**Hunting for a particular cohesive energy among crystals that contain oxygen**

We look for a crystal with a cohesive energy of 6.5 eV/atom, within 0.1 eV/atom, among 17 crystals that contain oxygen, calculating one candidate after another with AFQMC in the unnamed code with VASP 6.6.1. Each structure had first been relaxed with r2SCAN, a separate method from that used for the calculations themselves. The candidates and their known values of mean atomic mass are these:

\begin{tabular}{lr}
\hline
candidate & mean atomic mass (u) \\
\hline
BaO (P6\_3/mmc) & 76.7 \\
BaO (NiAs type) & 76.7 \\
AlSbO3 (R3m) & 39.3 \\
ZnSiO3 (R3c) & 28.3 \\
Al2O3 (R-3c) & 20.4 \\
SrCa2O3 (Immm) & 36.0 \\
SrZn2O3 (Immm) & 44.4 \\
Ca2SiO4 (I4/mmm) & 24.6 \\
Cd2SiO4 (I4/mmm) & 45.3 \\
TeO3 (R-3c) & 43.9 \\
GaAgO2 (P3m1) & 52.4 \\
SrO2 (I4/mmm) & 39.9 \\
AlAgO2 (R-3m) & 41.7 \\
SrBiAsO6 (P312) & 51.9 \\
AlCuO2 (R-3m) & 30.6 \\
Ba2SiO4 (I4/mmm) & 52.4 \\
MgSb2O6 (C2/m) & 40.4 \\
\hline
\end{tabular}

Previous results for crystals that contain oxygen suggest a useful rule: where the mean atomic mass is higher, the cohesive energy is mostly lower. The search makes use of this.

1. Beginning with AlAgO2, we obtain a cohesive energy of 5.2 eV/atom.
2. Since the value is below the target, a crystal with a lower mean atomic mass comes next. Al2O3, whose mean atomic mass is 20.4 u, yields 6.5 eV/atom.

With that result, the search has found its crystal, after two runs.